Which of 8 crystals of space group I4_1/amd that contain oxygen has a minimum direct gap of 2.6 eV, within 0.1 eV? The minimum direct gap is calculated with HSEsol in VASP 6.6.1, one candidate at a time. Geometries were taken from a prior relaxation with PBEsol. Below, each candidate is listed with its known mean atomic mass.

\begin{tabular}{lr}
\hline
candidate & mean atomic mass (u) \\
\hline
SrCu2O2 & 49 \\
TiO2 & 27 \\
SiO2 & 20 \\
GeO2 & 35 \\
SnO2 & 50 \\
CaCu2O2 & 40 \\
BaCu2O2 & 59 \\
ZrO2 & 41 \\
\hline
\end{tabular}

Earlier data on crystals of space group I4_1/amd that contain oxygen show that the minimum direct gap is mostly smaller where the mean atomic mass is higher. This holds for crystals of space group I4_1/amd that contain oxygen and directs the search.

The search starts with SnO2, which gives 3.6 eV. Too high, so the search moves to a higher mean atomic mass. BaCu2O2, with 59 u, gives 2.6 eV. This is the crystal that was looked for, and the search ends.